## Pressure as a control on the band gap of Ti2Si3C5 (P3m1)

Calculations with r2SCAN in the unnamed code are used to determine the pressure at which Ti2Si3C5 (P3m1) has a band gap of 1.34 eV, to within 0.01 eV. The crystal structures entering these calculations had been relaxed with PBEsol in a prior step. No settings other than 0, 5, 10 and 20 GPa were considered in the runs.

Starting at 0 GPa, the result is 1.45 eV. Starting from an end setting, the search obtained a value above the target, so only settings on the opposite side remain under consideration. Of these, 5 GPa is taken next and gives 1.42 eV. The last two runs, joined by a straight line, point to roughly 18.3 GPa. At 20 GPa, the closest setting available, the value is 1.34 eV. The value falls within the tolerance, and the search stops here, having used three runs.